**Screening crystals of space group R-3m for a given formation energy**

Among 11 crystals of space group R-3m, one with a formation energy of −0.8950 eV/atom, within 0.0400 eV/atom, is sought. Calculations use optB88-vdW in VASP, for one candidate at a time.

Earlier calculations give the mean nearest-neighbour distance of each candidate. The table lists these values.

```
candidate,mean nearest-neighbour distance (Å)
AlSiSe,2.43
Co3Pb2S2,2.34
AlSiTe,2.52
ScGaN2,2.18
AlSiS,2.34
GaIr,2.64
Hf2Ta3C5,2.26
Zr4TiN5,2.26
ScGaP2,2.62
GaBiN2,2.30
Ni3Pb2S2,2.37
```

Earlier work on crystals of space group R-3m shows a trend. A larger mean nearest-neighbour distance mostly comes with a higher formation energy. The next candidate is chosen with this in mind.

1. We start with ScGaP2. The calculated formation energy is −0.6418 eV/atom.
2. The value exceeds the target. A smaller mean nearest-neighbour distance is called for. AlSiSe has 2.43 Å and gives −0.5648 eV/atom.
3. This result goes the wrong way. By the rule of thumb, AlSiSe should have come closer. Clearly the mean nearest-neighbour distance is not the only factor. The search continues. Since the result is too high, Co3Pb2S2 comes next. Its mean nearest-neighbour distance of 2.34 Å is smaller. The calculation gives −0.3024 eV/atom.
4. The result for Co3Pb2S2 moved away from the target. This goes against the rule of thumb. So the mean nearest-neighbour distance is not all that counts. The search goes on. Since the result is too high, Hf2Ta3C5 comes next. Its mean nearest-neighbour distance of 2.26 Å is smaller. The calculation gives −0.8724 eV/atom.

This is the crystal that was sought.